## Screening films that contain arsenic for a chosen work function

Question: which of the 11 films that contain arsenic has a work function of 4.01 eV, within 0.04 eV? I calculate the work function with PBEsol in the unnamed plane-wave code, one candidate at a time. I collect the mean nearest-neighbour distance of each candidate from earlier calculations in the table below.

| candidate | crystal structure | film | mean nearest-neighbour distance (Å) |
|---|---|---|---|
| TiAs(11-20) | P6_3/mmc | 3.6 Å | 2.477 |
| EuMnCoAs2(100) | I-4m2 | 7.9 Å | 2.417 |
| TaAsP(010) | C2/m | 10.0 Å | 2.440 |
| In5As3N2(110) | – | 11 Å, N at the surface | 2.367 |
| Cu4AgAs3S4(001) | – | 11 Å, Ag at the surface | 2.240 |
| Ni4BiAs3(100) | Imm2 | 3.7 Å | 2.313 |
| Ta5As4(110) | I4/m | 6.9 Å | 2.619 |
| HfMoAs2(010) | Imm2 | 7.1 Å | 2.575 |
| Co2As2O7(110) | C2/m | 5.0 Å | 1.760 |
| Ba3LaAs2(100) | Immm | 7.0 Å | 3.161 |
| LaAs(001) | rock salt | 15.3 Å | 3.011 |

I go by a trend from earlier results for films that contain arsenic: the ones with a larger mean nearest-neighbour distance mostly have a smaller work function.

The first crystal I calculate is Ni4BiAs3(100), with a work function of 4.47 eV.

Above target, so I go to HfMoAs2(010), with a larger mean nearest-neighbour distance of 2.575 Å, and get 4.46 eV.

Too high, so next a crystal with a larger mean nearest-neighbour distance: Ta5As4(110), at 2.619 Å. It gives 4.02 eV.

This is the crystal sought. Search finished after three runs.